The question here is which strain along [0001] under uniaxial stress gives Mn3Al3Ir2 (P-6m2) a volume per atom of 15.604 Å³, within 0.020 Å³. It is answered by a series of SevenNet-0 calculations in SevenNet. Calculations are available only at the settings -2, -1, 0, +1 and +2 %.

The initial run is made at 0 % and gives 15.520 Å³. The value so far is too low. Since stretching a crystal usually gives it more volume, the next run used +2 %, which gave 15.688 Å³. A straight line fitted to the previous two runs crosses the target at about +1.0 %. The next calculation uses the closest available setting, +1 %, and yields 15.605 Å³. Since this value is within the tolerance of the target value, no further runs are needed.